Among 11 crystals that contain oxygen, I looked for one with a transverse speed of sound of 3.95 km/s, within 0.10 km/s. I calculated the transverse speed of sound with PBEsol in VASP, one candidate at a time.

The table below lists the volume per atom of each candidate, taken from earlier calculations.

| candidate | structure | volume per atom (Å³) |
|---|---|---|
| HfO2 | Pa-3 | 11.227 |
| LuBi2IO4 | P4/mmm | 17.728 |
| Hf2SiGeO8 | Cmmm | 10.500 |
| Lu2ScAlO6 | P4/mmm | 11.015 |
| Cs2Pb2O3 | R-3m | 26.752 |
| TiSnO3 | cubic perovskite | 11.878 |
| CO2 | P4_32_12 | 7.569 |
| SrCaNb2O6 | P4/mmm | 12.795 |
| MgTiO3 | cubic perovskite | 10.991 |
| CaTaNO2 | P4mm | 13.064 |
| Cd2GeO4 | I-42d | 14.382 |

In my earlier results for crystals that contain oxygen, those with a larger volume per atom mostly have a lower transverse speed of sound. I used this to guide the choice, but only within crystals that contain oxygen.

1. For the first candidate, Cd2GeO4, I obtained 1.76 km/s.
2. Too low. I picked CO2 next, with a smaller volume per atom of 7.569 Å³, and obtained 6.54 km/s.
3. The last two results place the target at a volume per atom of about 11.261 Å³ on a straight line. Nearest among the remaining crystals is HfO2 (11.227 Å³), which gave 3.22 km/s.
4. A linear estimate from the last two results points to a volume per atom of about 10.423 Å³. Among those left, Hf2SiGeO8 with 10.500 Å³ comes closest, and its result was 4.04 km/s.

That matches the target of 3.95 km/s within the tolerance, which makes this crystal the one sought. The search took four runs.